We search 16 crystals that contain selenium for a Fermi velocity of 6.434 ×10⁵ m/s, within 0.300 ×10⁵ m/s, with one LDA calculation in VASP 6.6.1 per candidate. Earlier calculations give the following values of mean nearest-neighbour distance for the candidates.

| candidate | structure | mean nearest-neighbour distance (Å) |
|---|---|---|
| TiSeS | R3m | 2.4395 |
| LiTiSe2 | P-3m1 | 2.5691 |
| HfSe | NiAs type | 2.6812 |
| NiPtSe2 | R3m | 2.3499 |
| SeS | P4/mmm | 2.6163 |
| AgSe | C2/c | 2.5274 |
| PtSeS | P3m1 | 2.4335 |
| TiSe2 | CdI2 type | 2.5147 |
| ScSe | rock salt | 2.6750 |
| NbSeS | R3m | 2.4897 |
| ZnPbSeS | P4/mmm | 2.7733 |
| ReTeSe | R3m | 2.5669 |
| GaAuSeS | P3m1 | 2.3478 |
| ZnHgSeS | P4/mmm | 2.6553 |
| GaSe | rock salt | 2.6930 |
| ZrTeSe | P3m1 | 2.7258 |

For crystals that contain selenium, earlier results indicate that the Fermi velocity is mostly higher where the mean nearest-neighbour distance is larger. This guides the choice.

The first candidate, PtSeS, gives 4.174 ×10⁵ m/s.

Being too low, the result calls for a larger mean nearest-neighbour distance. AgSe, with 2.5274 Å, gives 6.340 ×10⁵ m/s.

The search therefore ends here, with this crystal as the one sought.